We calculate the volume per atom of 12 crystals of space group I-42d one by one with CHGNet 0.3.0 in the chgnet package until one lands within 0.6 Å³ of 15.5 Å³.

We have the mean atomic mass for all candidates in advance, as listed here.

| candidate | mean atomic mass (u) |
|---|---|
| ZnGeAs2 | 71.96 |
| AgGaS2 | 60.43 |
| AlCuSe2 | 62.12 |
| MgSiP2 | 28.58 |
| MgSiN2 | 20.10 |
| MgSiAs2 | 50.56 |
| GaCuSe2 | 72.80 |
| TlCuSe2 | 106.47 |
| LiAlTe2 | 72.28 |
| InCuTe2 | 108.39 |
| SiO2 | 20.03 |
| AlAgTe2 | 97.51 |

Among crystals of space group I-42d, those with a higher mean atomic mass mostly have a larger volume per atom, according to earlier results. We use this to choose the next candidate.

First, AlCuSe2 yields 22.3 Å³.

The result exceeds the target. We move to a lower mean atomic mass and take MgSiP2 (28.58 u), which yields 21.0 Å³.

That is too high, so the next candidate has a lower mean atomic mass: SiO2, at 20.03 u. It gives 15.8 Å³.

This crystal fits the target of 15.5 Å³, and the search stops here.